Here the question is at which share of Al replaced by In the lattice parameter c of NbAl3 (I4/mmm) comes to 8.5583 Å (within 0.0040 Å). Calculations with HISS in the unnamed code provide the answer. Runs are available at 0, 2.08, 3.7 and 6.67 % and at no other settings.

At 6.67 %, the starting point, the result is 8.6374 Å. Because the first run was already at a limit of the range and came out too high, the remaining choices all fall on one side. 2.08 % was next in line and produced 8.5823 Å.

From a straight line through the last pair of results, the target should be reached near 0.1 %. The nearest setting available to us is 0 %, and it yields 8.5594 Å. This is close enough to 8.5583 Å to satisfy the tolerance, and the search stops at this point.